The question addressed here is what pressure gives GaTlBi2 (P4/mmm) a Fermi velocity of 7.12 ×10⁵ m/s, allowing a deviation of 0.02 ×10⁵ m/s. It is answered by calculations with LDA in GPAW. All calculations start from structures relaxed with PBE. Calculations are available only at 0, 1.5, 3 and 6 GPa.

A first calculation at 3 GPa gives a value of 7.17 ×10⁵ m/s. A second run at 1.5 GPa is needed to find the direction, since the value so far is too high. It returns 7.11 ×10⁵ m/s. The result is within the tolerance, so no further runs are needed. The search required two runs in total. If the results are interpolated, the exact value of 7.12 ×10⁵ m/s is expected at about 1.75 GPa.